Among 11 crystals with the cubic perovskite structure that contain oxygen, which one has a volume per atom of 12.951 Å³ to within 0.100 Å³? We calculate the volume per atom with PW91 in SIESTA, taking one candidate at a time. Before the search begins, the mean atomic mass is known for all candidates. The values are listed below.

```json
[
  {"candidate": "SrTiO3", "mean atomic mass (u)": 36.7},
  {"candidate": "BaMoO3", "mean atomic mass (u)": 56.3},
  {"candidate": "PbZrO3", "mean atomic mass (u)": 69.3},
  {"candidate": "BaSnO3", "mean atomic mass (u)": 60.8},
  {"candidate": "SrMoO3", "mean atomic mass (u)": 46.3},
  {"candidate": "BaZrO3", "mean atomic mass (u)": 55.3},
  {"candidate": "HfPbO3", "mean atomic mass (u)": 86.7},
  {"candidate": "MoPbO3", "mean atomic mass (u)": 70.2},
  {"candidate": "CaMoO3", "mean atomic mass (u)": 36.8},
  {"candidate": "CaTiO3", "mean atomic mass (u)": 27.2},
  {"candidate": "LaScO3", "mean atomic mass (u)": 46.4}
]
```

For crystals with the cubic perovskite structure that contain oxygen, earlier results indicate that the volume per atom is mostly larger where the mean atomic mass is higher. The choice of candidates follows this trend. For PbZrO3, the first candidate, the calculation yields 14.643 Å³. Since the value is too high, we choose SrMoO3, which has a lower mean atomic mass of 46.3 u. The calculation yields 12.825 Å³. A straight line through the last two results puts the target at a mean atomic mass of about 47.9 u. Of the candidates left, LaScO3 comes nearest, at 46.4 u, and it gives 13.440 Å³. The outcome of this search is negative. Judging from the values already obtained and from the rule that guided the choice of candidates, the crystal sought would have a mean atomic mass somewhere between 46.3 u and 46.4 u. Among the candidates not yet tried, there is none in this range. The closest value we obtained was 12.825 Å³, for SrMoO3.